### Finding a suitable density among crystals that contain oxygen

Which of 16 crystals that contain oxygen has a density of 5.8 g/cm³, within 0.1 g/cm³? To answer this, we calculate the density with PET-MAD-S 1.6+D3(BJ) in UPET 0.3.1, one candidate at a time. The mean atomic mass is already known for every candidate and is listed in the table below.

| candidate | structure | mean atomic mass (u) |
|---|---|---|
| YScSi2O7 | C2 | 27.46 |
| La2O3 | Pbcn | 65.16 |
| NiO2 | CdI2 type | 30.23 |
| InCuO2 | P6_3/mmc | 52.59 |
| Bi2SeO2 | I4/mmm | 105.79 |
| KHf2AsO6 | Amm2 | 56.70 |
| Sr2GaSbO6 | Fm-3m | 46.27 |
| GaInO3 | R32 | 46.51 |
| ZrTi3O8 | Cm | 30.23 |
| Sr2MgWO6 | P4/mbm | 47.94 |
| V2GaBiO8 | P-1 | 42.38 |
| Sc3Ga3WO12 | R3 | 37.89 |
| MgZnO2 | P-4m2 | 30.42 |
| SiPbO4 | I-4m2 | 49.88 |
| TiO2 | P6_222 | 26.62 |
| Ba4ZrTi3O12 | Im-3m | 48.81 |

Among crystals that contain oxygen, earlier results show a general pattern: where the mean atomic mass is higher, the density is mostly higher as well. This helps guide the search. Our first choice is Ba4ZrTi3O12, and its density turns out to be 6.2 g/cm³. This is too high, so a crystal with a lower mean atomic mass comes next: V2GaBiO8, with 42.38 u. It gives 6.2 g/cm³. This is above the target. A lower mean atomic mass should help. Sc3Ga3WO12 has a mean atomic mass of 37.89 u, and its result is 5.8 g/cm³. This crystal therefore meets the target, and the search stops after three runs.